The task was to find which of 15 crystals of space group P-4m2 has a mean nearest-neighbour distance of 2.172 Å, within 0.020 Å. The mean nearest-neighbour distance was calculated for one candidate at a time with PBEsol in VASP.

For all candidates, the mean atomic mass was available beforehand, as listed below.

```
candidate	mean atomic mass (u)
Ti2NiPtGe2	82.46
AlIn5As6	87.55
CsYCdN2	72.45
Al3InAs2N2	46.70
Nb6InPt	108.42
NiPd2SiGe2	74.15
ZnGeP2	49.99
ScZrNi3Ru3	76.93
GaIn5Sb6	114.53
MnCoPd3Pt3	127.30
Hf2NiPtGe2	126.00
AlIn5Bi6	154.58
Zr2CuAgSi4	58.28
Cu7Ag2Pt3	103.82
Zr2NiPtGe2	96.91
```

The candidates were ordered using a trend found in earlier results for crystals of space group P-4m2: those with a higher mean atomic mass mostly had a larger mean nearest-neighbour distance. The first candidate was Nb6InPt, with a mean nearest-neighbour distance of 2.626 Å. Since the value exceeded the target, Al3InAs2N2 was chosen for its lower mean atomic mass of 46.70 u. The result was 2.163 Å. This crystal fulfilled the target, 2.172 Å, and the search ended after two runs.